We have 15 crystals of space group P-6m2 and want one whose shear modulus is 29 GPa, give or take 2 GPa. The shear modulus is calculated with SevenNet at the SevenNet-0+D3(BJ) level, one crystal at a time. Earlier calculations provide the following values of the mean nearest-neighbour distance for the candidates.

\begin{tabular}{lr}
\hline
candidate & mean nearest-neighbour distance (Å) \\
\hline
Al2SeS & 2.3737 \\
ScNbAs2 & 2.6245 \\
WMoSe2S2 & 2.4731 \\
AlGaIn2S6 & 2.4314 \\
MoTeSe & 2.6289 \\
CrMoS4 & 2.3511 \\
GaInS2 & 2.4436 \\
Ga2TeSe & 2.5008 \\
CsCdCO3F & 1.8525 \\
Y2GaInO6 & 2.0750 \\
Sc2GaInO6 & 2.0436 \\
GaInBi2O6 & 2.1069 \\
AlGaIn2O6 & 1.9733 \\
Lu4P2O3 & 2.3487 \\
AlGaIn2Se6 & 2.5666 \\
\hline
\end{tabular}

Earlier results for crystals of space group P-6m2 show that those with a larger mean nearest-neighbour distance mostly have a lower shear modulus. We use this to guide our choice. First, AlGaIn2Se6: the calculation gives 7 GPa. We are below the target, so we go to Lu4P2O3, whose mean nearest-neighbour distance is smaller at 2.3487 Å. This gives 28 GPa. This is close enough, so this crystal is our answer after two runs.